The task: find the biaxial strain in the (0001) plane at which CoCuPt (P3m1) has a Fermi velocity of 3.22 ×10⁵ m/s, to within 0.03 ×10⁵ m/s. We compute with PBEsol in GPAW. The calculations start from structures already relaxed with PBE. Only 0, +1.5, +3 and +4.5 % are available as settings for the runs.

A first run at 0 % returns 3.56 ×10⁵ m/s. We start at the end of the available settings, and the value comes out too high. The remaining settings all lie on one side, so we take +1.5 % next and find 3.39 ×10⁵ m/s. Through the last two results, a straight line hits the target near +3.0 %. At +3 %, the nearest setting we can use, we get 3.20 ×10⁵ m/s. That is close enough to the target 3.22 ×10⁵ m/s, and the search ends. It takes three runs in total.